**Finding the strain along [0001] under uniaxial stress at which CoIr (R-3m) reaches a target transverse strain**

We want the strain along [0001] under uniaxial stress at which CoIr (R-3m) has a transverse strain of -0.338 %. A tolerance of 0.040 % is allowed. The runs use MACE-MPA-0 in MACE 0.3.16. Runs are possible only at -2.4, -1.2, +1.2 and +2.4 %.

At -1.2 %, the first run gives 0.208 %.

The current result is too high. We know that a crystal that is stretched in one direction usually shrinks across it. So we move to +1.2 %. The result there is -0.187 %.

Draw a straight line through the last two points. It hits the target near +2.1 %. The next run is at +2.4 % and gives -0.358 %.

The result lies within the tolerance, so the search is over.

Table of runs, in the order made:

```
strain (%)  transverse strain (%)
-1.2                        0.208
1.2                        -0.187
2.4                        -0.358
```